We search 11 crystals of two elements for a longitudinal speed of sound of 7.3 km/s within 0.1 km/s, calculating each candidate separately with SevenNet-0 in SevenNet.

The mean atomic mass is available in advance for every candidate and appears in the table below.

| candidate | structure | mean atomic mass (u) |
|---|---|---|
| CaTe3 | P4/mmm | 106 |
| SnO2 | Pbca | 50 |
| RbCl | rock salt | 60 |
| FeCo3 | P2/m | 58 |
| Co3Rh | Cmc2_1 | 70 |
| GeTe | rock salt | 100 |
| ZrZn3 | Cu3Au type | 72 |
| NiPd | Pmmn | 83 |
| CoCu8 | I4/mmm | 63 |
| ZrFe2 | cubic Laves | 68 |
| Co4B3 | C2/c | 38 |

For crystals of two elements, earlier results link a higher mean atomic mass to a lower longitudinal speed of sound in most cases, and the choice of the next candidate follows this trend.

The search begins with FeCo3, which gives 4.8 km/s. That is too low, so the next candidate has a lower mean atomic mass: Co4B3, at 38 u. It gives 7.3 km/s. This is the crystal the search looks for, so the search stops.